## Controlling the volume per atom of Li3LaMn2 (P6/mmm) through the strain along [1-100] under uniaxial stress

To locate the strain along [1-100] under uniaxial stress giving a volume per atom of 19.88 Å³ (within 0.01 Å³) for Li3LaMn2 (P6/mmm), a series of PET-OMat-S calculations was run in UPET. The grid of settings comprised -1.2, 0, +1.2 and +2.4 % only.

Starting at 0 %, we obtained 19.96 Å³. The result was too high. It is known that stretching a crystal usually gives it more volume. The search therefore moved to -1.2 %, and this run gave 19.88 Å³. The value was within the tolerance, and the search was complete after two runs.